Identifying a crystal with a prescribed formation energy among crystals that contain yttrium

Which of 14 crystals that contain yttrium has a formation energy of -1.9955 eV/atom, within a tolerance of 0.1000 eV/atom? To answer this, the formation energy of individual candidates is calculated in turn with PBEsol in VASP. For each candidate, the mean nearest-neighbour distance has been determined in previous calculations, as summarised in the table below.

```
candidate  structure  mean nearest-neighbour distance (Å)
YAl2N3          Immm                                 2.07
LuYAl2O6        P3m1                                 1.95
YInO3            R32                                 2.18
YTaO4         P2_1/c                                 2.01
YRuB           P-62m                                 2.50
YScAl2O6      P4/mmm                                 1.97
YTlTe2        I4/mcm                                 3.12
YSc7N8          P2/m                                 2.24
YScO3           C2/m                                 2.09
YTaO4           P2_1                                 2.04
YScAl2O6      P2_1/c                                 1.84
Y4AlGa3N8       P3m1                                 2.04
YSc4N5          R-3m                                 2.27
YGaO3            R3c                                 2.00
```

For crystals that contain yttrium, previous results suggest that the mean nearest-neighbour distance and the formation energy tend to rise together: those with a larger mean nearest-neighbour distance mostly have a higher formation energy. This serves as a guide in the present search.

For LuYAl2O6, the first crystal considered, the formation energy comes out as -3.1692 eV/atom. Since the result falls short of the target, the next candidate is chosen with a larger mean nearest-neighbour distance. This is YSc4N5, with a mean nearest-neighbour distance of 2.27 Å, and its calculation yields -2.0168 eV/atom. The deviation from the target lies within the tolerance. This crystal is accordingly the one sought, found after two runs.